There are 10 sheets that contain zirconium to choose from, and the aim is a band gap of 0.927 eV, within 0.040 eV. Each candidate's band gap is computed separately at the vdW-DF-C09 level in SIESTA 5.4.2. Earlier calculations give the mean nearest-neighbour distance of each candidate, as listed in the table below.

| candidate | form | mean nearest-neighbour distance (Å) |
|---|---|---|
| Zr3SnS8 | single layer | 2.5674 |
| ZrNCl | 2 layers | 2.3319 |
| SrZrTe6 | 2 layers | 3.0954 |
| ZrHf2Se3S3 | 3 layers | 2.5779 |
| ZrHf2S6 | 2 layers | 2.5371 |
| ZrWSe4 | single layer | 2.5997 |
| ZrSnSe3S | single layer | 2.6233 |
| ZrTeSe | single layer | 2.7536 |
| ZrSeS | 3 layers | 2.6008 |
| ZrHf2Se6 | single layer | 2.6692 |

Which candidate to try is decided with reference to sheets that contain zirconium, for which earlier work shows that a larger mean nearest-neighbour distance is mostly accompanied by a smaller band gap.

First in line is ZrNCl, with a calculated band gap of 1.738 eV. The value lies above the target, and ZrSeS, whose mean nearest-neighbour distance of 2.6008 Å is larger, is tried next. The result is 0.355 eV. The two most recent results, taken as lying on a straight line, indicate a mean nearest-neighbour distance of approximately 2.4896 Å. ZrHf2S6, with 2.5371 Å, is closest to this and yields 0.929 eV. The target of 0.927 eV is matched to within the tolerance, and the search among the crystals stops here.